For Al2GeSe (I-42d), we searched for the biaxial strain in the (001) plane at which the minimum direct gap equals 1.570 eV to within 0.010 eV, using r2SCAN as implemented in the unnamed code. Runs could be performed only at 0, +1, +2 and +3 %.

The search begins at +3 %, with a result of 1.488 eV. Because the first run was made at an extreme setting and its value came out too low, the search can move in one direction only. With +2 %, the result is 1.571 eV. This is within the tolerance of the target, and the search ends here.